The question is simple to state: what pressure gives MgReBiSb (I4/mmm) a lattice parameter a of 4.2347 Å, to within 0.0020 Å? Calculations with PET-OMAD-S in UPET provide the answer. The settings at which I am able to carry out runs are 0, 1, 2 and 3 GPa.

A run at 2 GPa comes first, and it yields 4.2397 Å.

My result is too high at this point. Since pressure usually shortens the lattice parameters, the next setting should be 3 GPa. It gives 4.2280 Å. Between the neighbouring settings 2 GPa and 3 GPa the result passes 4.2347 Å, but neither of them comes within the tolerance. Of the two, 2 GPa is closer, giving 4.2397 Å. If I draw a straight line between them, it meets the target at roughly 2.4 GPa.